Worked exercise: setting the band gap of Rb2BrCl (P4/mmm) through the biaxial strain in the (001) plane

The exercise asked at which biaxial strain in the (001) plane the band gap of Rb2BrCl (P4/mmm) reached 5.222 eV, within 0.007 eV. Calculations with HSE06@PBE in GPAW were used to answer it. We took the crystal structures as previously relaxed with PBE. The available settings were -1.5, 0, +1.5 and +3 %, and no calculations were made between or beyond them.

The search started with a run at 0 %, which gave 5.188 eV.

The value was too low. Since one run could not tell us the direction, we tried +1.5 % next and obtained 5.141 eV.

A straight line through the last two runs reached the target at about -1.1 %. The nearest available setting was -1.5 %, which gave 5.222 eV.

The value was within the tolerance of the target, which ended the search.